**The strain along [111] under uniaxial stress at which Zr3HfC4 (Pm-3m) reaches the wanted density**

Our aim was to tune the strain along [111] under uniaxial stress until the density of Zr3HfC4 (Pm-3m) came within 0.01 g/cm³ of 8.27 g/cm³. All runs were done in GPAW with PBEsol. The runs were limited to -2, -1, 0, +1 and +2 %, so no other settings were available to us.

We started at 0 % and got 8.25 g/cm³.

Since stretching a crystal usually lowers its density and our value was too low, it made sense to try -2 % next. That run gave 8.34 g/cm³.

Since the results at -2 % and 0 % are on either side of the target, the next run is at -1 %, in between. It gives 8.30 g/cm³.

We could not find a setting that hits 8.27 g/cm³ within the tolerance. It sits between the results of the neighbouring settings -1 % and 0 %. Of these, 0 % comes closest with 8.25 g/cm³. Drawing a straight line between them suggests the target would be reached at about -0.4 %.